We are looking for a crystal among 13 crystals that contain strontium with an elastic constant C11 of 273.61 GPa, give or take 10.00 GPa. Each candidate is calculated in turn with PBE in GPAW 26.7.0. For each candidate, the formation energy is already known from earlier calculations:

| candidate | formation energy (eV/atom) |
|---|---|
| SrAgSeCl (P4/nmm) | -1.419 |
| SrTi2SnO6 (Fm-3m) | -2.644 |
| Sr2Ta2O7 (Fd-3m) | -2.982 |
| SrSe (rock salt) | -2.065 |
| BaSrF4 (R-3m) | -3.872 |
| SrTi2SnO6 (P4/mmm) | -2.640 |
| SrReH9 (P6_3/mmc) | -0.255 |
| SrTe (rock salt) | -1.741 |
| Sr2HfPbO6 (Fm-3m) | -2.449 |
| SrSn2PbO6 (Fm-3m) | -1.751 |
| SrMoGeO6 (P312) | -2.130 |
| SrSi2 (I4/mmm) | 0.097 |
| Sr2CaO3 (P-3m1) | -2.755 |

To choose among the candidates, we lean on earlier results for crystals that contain strontium. In those, a higher formation energy mostly came with a lower elastic constant C11.

1. First up is SrReH9, with an elastic constant C11 of 59.07 GPa.
2. Too low, so the next candidate should have a lower formation energy. We take SrTi2SnO6 (P4/mmm) (-2.640 eV/atom) and get 300.91 GPa.
3. A linear estimate from the last two results points to a formation energy of roughly -2.371 eV/atom. The closest remaining candidate is Sr2HfPbO6, at -2.449 eV/atom, which gives 264.40 GPa.

This crystal meets the target of 273.61 GPa within the tolerance, and the search ends.